Matching a required lattice parameter a within a set of crystals of the ReO3 type

This entry documents a search among 16 crystals of the ReO3 type for a lattice parameter a of 5.48 Å (tolerance 0.08 Å), evaluating candidates individually with PBE in VASP 6.6.1. The following table gives the known mean atomic mass for all candidates.

| candidate | mean atomic mass (u) |
|---|---|
| GaSb3 | 108.8 |
| Hf3Cu | 149.8 |
| NiBr3 | 74.6 |
| Al3N | 23.7 |
| InSb3 | 120.0 |
| Al3Cl | 29.1 |
| Al3W | 66.2 |
| MoH3 | 24.7 |
| Cu3C | 50.7 |
| AlC3 | 15.8 |
| ScF3 | 25.5 |
| BiTe3 | 147.9 |
| In3As | 104.8 |
| WO3 | 58.0 |
| Si3Cl | 29.9 |
| HfGe3 | 99.1 |

Among crystals of the ReO3 type, a higher mean atomic mass has mostly gone with a larger lattice parameter a in earlier results, and the search uses this as a guide.

The first calculation, for BiTe3, yields 6.04 Å.

To bring the result down, a crystal with a lower mean atomic mass is chosen, namely InSb3 at 120.0 u, and it yields 5.76 Å.

A straight line through the last two results puts the target at a mean atomic mass of about 92.1 u. Of the remaining candidates, HfGe3 comes nearest (99.1 u) and gives 5.20 Å.

On a straight line through the last two points, the target corresponds to a mean atomic mass of approximately 109.6 u. The nearest remaining crystal, GaSb3 (108.8 u), gives 5.47 Å.

This value lies within the tolerance, which identifies the crystal sought. The search stops after four runs.